At which strain along [001] under uniaxial stress does the band gap of AlIn2N3 (I-4m2) reach 1.394 eV, within 0.005 eV? To answer this I ran calculations with HSE06@PBE in GPAW. The calculations used crystal structures that had previously been relaxed with PBEsol. Please keep in mind that the runs are restricted to 0, +1.2, +2.4 and +3.6 %.

The calculation at 0 %, the first of the series, gave 1.493 eV. With the extreme setting of the first run giving too high a result, every remaining candidate lay on a single side of it. Of these, +2.4 % was tried next, and the calculation returned 1.429 eV. On a straight line through the two latest runs, the target falls at about +3.7 %. The run at +3.6 %, the closest available, gave 1.396 eV. As this is within the tolerance, no further runs were needed. The search took three runs in total.